We look for the share of Br replaced by Cl at which BiBrO (P4/nmm) has a refractive index of 2.495. A deviation of up to 0.006 is accepted. The calculations use PBE+D3(BJ) in VASP. Calculations are available only at 0, 25, 50, 75 and 100 %.

The first setting tried is 75 %. The calculation gives 2.509. The result is above the target. A single run gives no direction. So a second run follows at 100 %, and it gives 2.480. No available setting meets the target. The results for 75 % and 100 % lie on either side of 2.495. Both miss the tolerance. The closest is 75 %, which gives 2.509. Straight-line interpolation puts the target at about 87 %.